Among 14 films that contain aluminium, we look for one whose electron affinity comes to 3.684 eV, allowing 0.060 eV. The electron affinity is obtained with PBEsol+D3(BJ) in GPAW 26.7.0, candidate by candidate. Before these calculations, all structures were relaxed with PBE. As a starting point, the band gap of each candidate is taken from earlier calculations and shown in the table.

| candidate | crystal structure | film | band gap (eV) |
|---|---|---|---|
| Al4GaP5(100) | I-4 | 8.7 Å | 0.671 |
| AlGa2As3(010) | Imm2 | 12.2 Å | 0.914 |
| AlIn2As2P(010) | Cm | 6.3 Å | 0.590 |
| Li2AlGaO4(010) | C2/m | 7.2 Å | 2.549 |
| AlBAs2(11-20) | R3m | 9.3 Å | 0.415 |
| Al2CO(100) | Ima2 | 7.9 Å | 0.234 |
| Al2InAs3(010) | Imm2 | 12.4 Å | 0.841 |
| CaAl2Ge2(11-20) | P-3m1 | 8.4 Å | 0.360 |
| Al5GaAs4P2(010) | Cm | 18.0 Å | 0.915 |
| GaAlN2(11-20) | P3m1 | 6.3 Å | 2.195 |
| Al3Ga2As3P2(100) | Imm2 | 8.0 Å | 1.167 |
| Al2SbAs(11-20) | R3m | 8.5 Å | 0.885 |
| Al2Ga3As3P2(100) | Imm2 | 6.0 Å | 0.373 |
| AlN(10-10) | wurtzite | 5.4 Å | 2.584 |

Earlier results for films that contain aluminium show that those with a larger band gap mostly have a smaller electron affinity. This trend guides the choice of candidates. We begin with AlBAs2(11-20), which gives 4.431 eV. The result lies above the target. The next candidate therefore has a larger band gap, namely Al3Ga2As3P2(100) at 1.167 eV, and gives 4.220 eV. Being too high, the value points to a larger band gap. Accordingly, GaAlN2(11-20) (2.195 eV) is calculated next, giving 3.719 eV. This crystal is the one sought, and the search ends after three runs.